For TiSi2 (Fddd), the question was at which strain along [001] under uniaxial stress its volume per atom would equal 13.715 Å³, to within 0.010 Å³. Runs with PET-OMAD-S in UPET 0.3.1 were made to answer it. Runs were possible at -3, -2, -1 and 0 % and at no intermediate or further settings.

At 0 %, the first run gave 13.793 Å³. Because stretching a crystal usually gives it more volume, and the value obtained so far was too high, the appropriate next setting was -2 %. It gave 13.628 Å³.

A linear estimate from the last two runs put the target at about -0.9 %, so the next run was made at the nearest available setting, -1 %. It gave 13.711 Å³. Since this fell within the tolerance, the search stopped after three runs.